At which shear strain between [1-100] and [11-20] does the mean nearest-neighbour distance of PtRh (R-3m) come to 2.7478 Å, within 0.0020 Å? I settle this with PBE calculations in VASP 6.6.1. The set of settings I can compute is fixed to 0, +1.2, +2.4 and +3.6 %, and no other setting can be checked.

The first run, at 0 %, gives 2.7555 Å. +2.4 % is my second choice: the first run sat at one end of the available settings and returned a value that was too high, so the remaining options all lie on one side. The run with +2.4 % gives 2.7324 Å. From a straight line through the last two results, I expect the target near +0.8 %. At +1.2 %, the nearest setting I can use, the result is 2.7467 Å. This is close enough to 2.7478 Å, so no further run is needed.